## Adjusting share of Sc replaced by Al to reach a set lattice parameter c for Sc5InN6 (C2/m)

The lattice parameter c of Sc5InN6 (C2/m) is to be brought to 6.144 Å (tolerance 0.003 Å) by varying the share of Sc replaced by Al. Each run uses PBEsol in VASP. The calculations can be done at 0, 40, 60, 80 and 100 % and at no other settings.

Initial setting 100 %. Result: 5.893 Å.
The starting setting was the end of the available range, and its value was too low. The search can move in one direction only. Next: 60 %, giving 6.136 Å.
Right direction, too short a step. Run at 40 %: 6.143 Å.
That meets the target 6.144 Å within tolerance. Search stopped after three runs.